## A wanted density for MgZnGe2O6 (R3) by adjusting the biaxial strain in the (0001) plane

Calculations with rigid-ion Morse in LAMMPS are used to find the biaxial strain in the (0001) plane at which the density of MgZnGe2O6 (R3) equals 5.353 g/cm³ within 0.020 g/cm³. Only the settings 0, +1.5, +3 and +4.5 % are available for calculation, and no values in between can be run.

At 0 %, the first calculation gives 5.593 g/cm³. It is known that stretching a crystal usually lowers its density. Because the current value is too high, the next run used +3 % and obtained 5.359 g/cm³. That result is within the tolerance, and the search stops after two runs.